To find the strain along [0001] under uniaxial stress at which AlCoCu2 (P-3m1) had a mean nearest-neighbour distance of 2.5860 Å, within 0.0010 Å, a series of PBE calculations was run in VASP 6.6.1. Runs could be performed only at -0.75, 0, +0.75 and +1.5 %.

Starting at 0 %, the first result was 2.5752 Å.

The value so far was too low. Since stretching a crystal usually moves its atoms apart, the next run used +1.5 %, which gave 2.5938 Å.

A linear estimate from the last two runs put the target at about +0.87 %, so the next run was made at the nearest available setting, +0.75 %. It gave 2.5858 Å.

This was within the tolerance, and the search ended there.